Picking from films with (10-10) faces by electron affinity

I look for an electron affinity of 4.016 eV, within 0.060 eV, among 11 films with (10-10) faces. The calculations are done with PBEsol in GPAW, one crystal at a time.

I start from the band gap of the candidates, which is known from earlier calculations:

```
candidate,crystal structure,film,band gap (eV)
GaSb(10-10),wurtzite,11.2 Å,0.41
Pb3SeS2(10-10),P-3m1,3.7 Å,0.71
CuI(10-10),wurtzite,10.9 Å,1.51
CdTe(10-10),P3_121,13.1 Å,0.57
ZrSiC2(10-10),P6_3mc,8.5 Å,0.22
SnPb2Te2Se(10-10),P-3m1,11.5 Å,0.30
InP(10-10),wurtzite,10.8 Å,1.03
BaCl2(10-10),P-62m,13.9 Å,4.61
GeSn(10-10),wurtzite,"11.2 Å, H-capped",0.44
InAs(10-10),wurtzite,18.7 Å,0.29
NbSiC2(10-10),P6_3mc,5.5 Å,0.15
```

I rely on a pattern seen earlier for films with (10-10) faces: those with a larger band gap mostly show a smaller electron affinity.

For CuI(10-10), the first candidate, I find 3.134 eV. The value falls short, so I look for a smaller band gap and pick NbSiC2(10-10), at 0.15 eV. Its result is 4.972 eV. Drawing a straight line through the two latest points, I expect the target at a band gap of about 0.86 eV. I take Pb3SeS2(10-10), at 0.71 eV, the nearest one left, and obtain 3.659 eV. A linear estimate from the last two runs gives a band gap of about 0.56 eV. The closest candidate still available is CdTe(10-10), at 0.57 eV, and it comes out at 4.012 eV. That is within the tolerance, so this is the crystal I was looking for.